Which biaxial strain in the (110) plane brings the volume per atom of SrCaCu2O4 (P4/mmm) to 12.23 Å³, within 0.03 Å³? The answer is sought with AM05 in SIESTA. Calculations are available only at the following settings: -3, -2, -1 and 0 %.

At 0 %, the result is 12.41 Å³. The value so far is too high. Since stretching a crystal usually gives it more volume, the next run moves to −1 %, which gives 12.22 Å³. With this value inside the tolerance, no further runs are needed. The runs, interpolated, give about −0.95 % as the setting for exactly 12.23 Å³.